Which of the 12 crystals of space group Pnma reaches a minimum direct gap of 2.0 eV, within 0.2 eV, follows from calculations with PBE in VASP, run for one candidate at a time.

For each candidate, the formation energy is already known from earlier calculations:

| candidate | formation energy (eV/atom) |
|---|---|
| SrF2 | -3.8929 |
| BaF2 | -3.8283 |
| CsAlH4 | -0.2268 |
| ZrPbS3 | -1.1474 |
| MgTiO3 | -2.9009 |
| Ba2ZnS3 | -1.6570 |
| CaSeO3 | -1.8879 |
| LaGaO3 | -2.6834 |
| CaF2 | -3.8790 |
| SiGe | 0.0313 |
| Ga2SiO5 | -2.1783 |
| SrI2 | -1.8388 |

For crystals of space group Pnma, earlier results link a higher formation energy to a smaller minimum direct gap in most cases. The choice of the next candidate follows this trend.

The first result, for BaF2, is 6.8 eV.

The value is too high, so ZrPbS3, with a higher formation energy of -1.1474 eV/atom, comes next and gives 1.4 eV.

A straight line through the last two results puts the target at a formation energy of about -1.4453 eV/atom. Among the remaining candidates, Ba2ZnS3 comes nearest (-1.6570 eV/atom) and gives 2.0 eV.

With this match, the search concludes after three runs.